### Search over biaxial strain in the (0001) plane for a prescribed mean nearest-neighbour distance of Ta2N (P-31m)

This search determines the biaxial strain in the (0001) plane that brings the mean nearest-neighbour distance of Ta2N (P-31m) to 2.1521 Å, within 0.0010 Å. Calculations use r2SCAN and are performed in the unnamed plane-wave code. Runs are available only at the following settings: -1.5, -0.75, 0, +0.75 and +1.5 %.

Run 1, at 0 %: 2.1463 Å. Because stretching a crystal usually moves its atoms apart, and the value obtained so far is too low, the search moves to +1.5 %. This run gives 2.1586 Å. From a linear estimate the target lies at about +0.71 %. At +0.75 %, the nearest available setting, the value is 2.1522 Å. This is within the tolerance, and the search ends.